Finding a crystal with a target bulk modulus among crystals of space group Pm-3m

Which of the 14 crystals of space group Pm-3m has a bulk modulus within 7 GPa of 73 GPa? I calculated the candidates in turn with PBE, using the unnamed code.

The table below gives the mean nearest-neighbour distance of the candidates, taken from earlier calculations.

```
candidate    mean nearest-neighbour distance (Å)
La4MgIn3Ag8                                3.125
Ta3NbC4                                    2.239
Ti3InN4                                    2.191
Hf3InN4                                    2.305
Sc3InB                                     2.538
Lu3InS4                                    2.754
Zr3InN4                                    2.322
Cr3InN4                                    2.173
CaB6                                       1.871
LaLu3S4                                    2.767
Sn4AsP3                                    2.825
Lu4SeS3                                    2.726
LiNi3C                                     2.033
Y4BiSb3                                    3.118
```

For crystals of space group Pm-3m, previous results indicate that the mean nearest-neighbour distance and the bulk modulus tend to move in opposite directions: where the mean nearest-neighbour distance is larger, the bulk modulus is mostly lower. This informs the order of candidates. Starting with CaB6, the result is 149 GPa. The value is too high. Moving to a larger mean nearest-neighbour distance, the next candidate was Ta3NbC4, with 2.239 Å, and it gave 319 GPa. Contrary to the expected trend, Ta3NbC4 took the result further from the target. The mean nearest-neighbour distance alone does not decide the outcome. Since the result is above the target, I chose a crystal with a larger mean nearest-neighbour distance, namely La4MgIn3Ag8 (3.125 Å), which gave 62 GPa. A linear estimate from the last two results points to a mean nearest-neighbour distance near 3.087 Å. The closest remaining candidate is Y4BiSb3, at 3.118 Å, which gives 59 GPa. For Y4BiSb3, the outcome departed from the target instead of approaching it, indicating that the mean nearest-neighbour distance is only a rough guide. Since the result is below the target, I chose a crystal with a smaller mean nearest-neighbour distance, namely Sn4AsP3 (2.825 Å), which gave 71 GPa. This crystal is accordingly the one that was being looked for, and no further candidates need to be examined.